Goal: among 11 crystals that contain vanadium, find one whose bulk modulus is 168.45 GPa, allowing 9.00 GPa either way. We run PET-OMat-S in UPET 0.3.1 for one candidate at a time. For each candidate, the formation energy is already known from earlier calculations:

```json
[
  {"candidate": "VGaCu2Se4", "structure": "I-4", "formation energy (eV/atom)": -0.399},
  {"candidate": "TiTaV2Si8", "structure": "C222", "formation energy (eV/atom)": -0.487},
  {"candidate": "TiTa2VC4", "structure": "Pmmm", "formation energy (eV/atom)": -0.669},
  {"candidate": "MgVPBr", "structure": "P4/mmm", "formation energy (eV/atom)": -0.318},
  {"candidate": "Ti2NbVCr2N6", "structure": "P-3m1", "formation energy (eV/atom)": -1.063},
  {"candidate": "Hf2V2SiGe", "structure": "P4mm", "formation energy (eV/atom)": -0.668},
  {"candidate": "TaVP2", "structure": "Imm2", "formation energy (eV/atom)": -0.832},
  {"candidate": "TaVIr", "structure": "Pnma", "formation energy (eV/atom)": -0.247},
  {"candidate": "Nb3VB4", "structure": "Pm", "formation energy (eV/atom)": -0.738},
  {"candidate": "ZrVC2", "structure": "P-6m2", "formation energy (eV/atom)": -0.337},
  {"candidate": "NbVN2", "structure": "Pmm2", "formation energy (eV/atom)": -1.119}
]
```

Earlier results for crystals that contain vanadium show that those with a higher formation energy mostly have a lower bulk modulus. We use that to pick the next candidate. Our first calculation is for TiTa2VC4. The result is 284.21 GPa. That is too high, so we pick a crystal with a higher formation energy next: MgVPBr, whose formation energy is -0.318 eV/atom. It gives 59.15 GPa. A linear estimate from the last two results points to a formation energy of roughly -0.488 eV/atom. The closest remaining candidate is TiTaV2Si8, at -0.487 eV/atom, which gives 166.78 GPa. The result falls inside the tolerance, so this crystal is the one we were after.